I am searching for the pressure that brings the lattice parameter c of In3Pd8Sn (P-6m2) to 11.13 Å, within 0.02 Å. Each run is a PBE calculation in VASP. I can only run the calculations at 0, 4, 8 and 12 GPa.

Starting at 0 GPa, I get 11.37 Å. Result is too high. From physics, pressure usually shortens the lattice parameters. Next I ran 8 GPa, and it gave 11.14 Å. Good enough: the result is within tolerance, and I made two runs in total.